The question is which of 9 crystals that contain fluorine has an energy of the first bright exciton of 6.3 eV to within 0.2 eV. The energy of the first bright exciton is obtained candidate by candidate from G0W0+BSE calculations in VASP 6.6.1. Before these calculations, the structures were relaxed with HSE06, which is not the method used for the values themselves. The table below gives the mean atomic mass of each candidate, which is already known.

\begin{tabular}{lrr}
\hline
candidate & structure & mean atomic mass (u) \\
\hline
VTlF8 & Amm2 & 40.7 \\
TaTlF8 & Amm2 & 53.7 \\
Li2SnF6 & P321 & 27.4 \\
KCdF3 & cubic perovskite & 41.7 \\
NaCdF3 & cubic perovskite & 38.5 \\
NbTlF8 & Amm2 & 44.9 \\
CsCdF3 & cubic perovskite & 60.5 \\
Li2SiF6 & P321 & 17.3 \\
RbCdF3 & cubic perovskite & 51.0 \\
\hline
\end{tabular}

For crystals that contain fluorine, earlier results indicate that the mean atomic mass and the energy of the first bright exciton mostly move in opposite directions, with a higher mean atomic mass going with a lower energy of the first bright exciton. We let this guide the search.

TaTlF8 is calculated first, and its energy of the first bright exciton is 3.4 eV. Since the result is below the target, we turn to a crystal with a lower mean atomic mass, namely NaCdF3 (38.5 u). It gives 6.2 eV. The search is thus finished after two runs, since this crystal is the one we set out to find.